## Finding the pressure that gives SiC (P6_3mc) the wanted shortest interatomic distance

The question is at which pressure the shortest interatomic distance of SiC (P6_3mc) reaches 1.876 Å, within 0.002 Å. We answer it with PBE calculations in the unnamed code. We can only run the calculation at a fixed set of settings, namely -2, 0, 0.9, 2.1, 4.5, 9, 15, 22.5 and 30 GPa.

The first run, at 0 GPa, gives 1.893 Å. The value so far is too high. We know that pressure usually brings the atoms closer together, so the next setting should lie on the side that corrects this. That points to 4.5 GPa, which gives 1.881 Å. We're closer but still short of the target, so we go on to 15 GPa. That gives 1.854 Å. The runs at 4.5 GPa and 15 GPa lie on either side of the target. A setting in between, 9 GPa, gives 1.869 Å. Here we run out of settings. The target, 1.876 Å, falls between the results for 4.5 GPa and 9 GPa, which sit next to each other in the list, yet both miss the tolerance. The nearest is 4.5 GPa with 1.881 Å, and a linear estimate between them puts the target at roughly 6.38 GPa.